Density of AlInAs2 (P-4m2) as a function of share of As replaced by P

For AlInAs2 (P-4m2), the density is to be brought to 4.736 g/cm³, within 0.050 g/cm³, by choice of share of As replaced by P. Each run is a calculation with PET-OMAD-S in UPET 0.3.1. Admissible settings: 0, 25, 50, 75 and 100 %. No intermediate values can be computed.

First run: 50 %, result 4.280 g/cm³.

Too low, direction unknown. Second run at 25 %: 4.533 g/cm³.

The linear estimate from the last two runs is about 5 %. The next run is at the nearest setting, 0 %, and gives 4.765 g/cm³.

The deviation from the target 4.736 g/cm³ is within the tolerance. The search ends here.